ZnH6C2 (P2_1/c): finding the pressure for a given volume per atom

We seek the pressure at which ZnH6C2 (P2_1/c) has a volume per atom of 8.067 Å³ (tolerance 0.060 Å³). The volume per atom is calculated with HSE06+D3, using VASP 6.6.1. The runs are restricted to 1, 2, 3 and 4 GPa, and no other settings are available.

Starting at 2 GPa, the calculation gives 8.461 Å³. The value so far is too high. Since pressure lowers the volume per atom, the next setting to try is 4 GPa, which gives 7.741 Å³. Linearly, the target would lie at about 3.1 GPa. The closest setting available is 3 GPa. It gives 8.058 Å³. The target of 8.067 Å³ is met at 3 GPa (8.058 Å³), after three runs.

The table below lists every run described above, in the order in which it was carried out.

```
pressure (GPa)  volume per atom (Å³)
2                              8.461
4                              7.741
3                              8.058
```